I wanted to find which of 14 crystals that contain yttrium has an effective electron mass of 1.51 mₑ, within 0.05 mₑ, calculating the effective electron mass for one candidate at a time with r2SCAN in VASP 6.6.1. The band gap of each candidate is known from earlier calculations and is listed below.

| candidate | structure | band gap (eV) |
|---|---|---|
| LaYH2O4 | P-1 | 4.442 |
| Y2Ge2O7 | C2/c | 4.649 |
| YAlIn2N4 | Cmmm | 0.898 |
| YGaIn4N6 | Cm | 0.973 |
| CsKNaYCl6 | F-43m | 5.673 |
| LaYSi2O7 | C2 | 5.329 |
| Y2MgP2Br2 | R3m | 1.599 |
| YHf2TaO8 | I-4 | 4.333 |
| Y2Mg3Bi4 | P-43m | 1.242 |
| YSc4N5 | R-3m | 0.338 |
| Y2AsPO8 | I-4m2 | 5.123 |
| YAlGaInO6 | R3 | 3.474 |
| Y3Sc2BN6 | P3m1 | 0.536 |
| LaY5Al2O12 | Cm | 4.999 |

Earlier results for crystals that contain yttrium show that those with a larger band gap mostly have a larger effective electron mass. I use this to guide the choice.

1. Starting candidate: YGaIn4N6, result 0.13 mₑ.
2. The result is below the target. Next came CsKNaYCl6, with a larger band gap of 5.673 eV, which gave 1.50 mₑ.

That matches the target of 1.51 mₑ within the tolerance, so this is the crystal I was after.